The task is set for InAs (zinc blende). At which strain along [001] under uniaxial stress does its density come to 5.487 g/cm³, within 0.004 g/cm³? Calculations with r2SCAN in the unnamed code are used to answer this. Available settings: -2.4, -1.2, 0, +1.2 and +2.4 %. No other settings can be run.

A first run at 0 % gives 5.530 g/cm³. +2.4 % is chosen next. The reason is that the current value is too high and stretching a crystal usually lowers its density. The run at +2.4 % gives 5.486 g/cm³.

The tolerance is met, so no further runs are needed. The exact target, 5.487 g/cm³, is expected at about +2.35 % by interpolation between the runs.